Search over biaxial strain in the (111) plane for a target band gap in NaF (rock salt)

For NaF (rock salt), the biaxial strain in the (111) plane is adjusted until the band gap comes to 6.777 eV, within 0.020 eV. The band gap is calculated with r2SCAN in Quantum ESPRESSO. The crystal structures were relaxed with PBE before these calculations. Runs are available only at -2, -1, 0, +1 and +2 %.

The first run, at 0 %, gives 6.963 eV. This lies above the target. A single run cannot show the trend, so the next run is at +1 %. The result is 6.864 eV.

A straight line through the last two runs reaches the target at about +1.9 %. The nearest available setting is +2 %. It gives 6.767 eV. No further runs are needed. The tolerance is met.

The table below lists all runs described above, in the order in which they were made.

| strain (%) | band gap (eV) |
|---|---|
| 0 | 6.963 |
| 1 | 6.864 |
| 2 | 6.767 |